This section determines the biaxial strain in the (0001) plane that brings the maximum zone-centre phonon frequency without LO shift of K2CdSe2O6 (R-3m) to 778 cm⁻¹ within 1 cm⁻¹. The calculations use PBE in VASP. Our calculations admit no settings other than -1, -0.5, 0, +0.5 and +1 %.

The search opens with a run at 0 %. It yields 774 cm⁻¹. We are below the target but cannot yet tell which way to move, so we calculate at +1 % as well. This gives 768 cm⁻¹. From a linear estimate through the last two points, the target lies at about -0.67 %. At -0.5 %, the closest available setting, the calculation gives 778 cm⁻¹. Here the result reaches the target of 778 cm⁻¹ within the tolerance, and the search ends.